I ran PBEsol in GPAW to find the biaxial strain in the (010) plane at which CdCuAg (Imma) reaches a strain normal to the plane of 2.59 %. The tolerance was 0.30 %. At the moment the only settings I can compute are -2, -1, +1 and +2 %.

The first run, at +2 %, gives −2.52 %. The current value is too low. The relevant fact here is that a crystal that is stretched in a plane usually gets thinner across it. Following it, the next setting is +1 %. That run gives −1.29 %. The linear estimate from the last two runs is about −2.2 %. I used −2 %, the closest setting, and got 2.52 %. That result meets the target within the tolerance. No further runs are needed.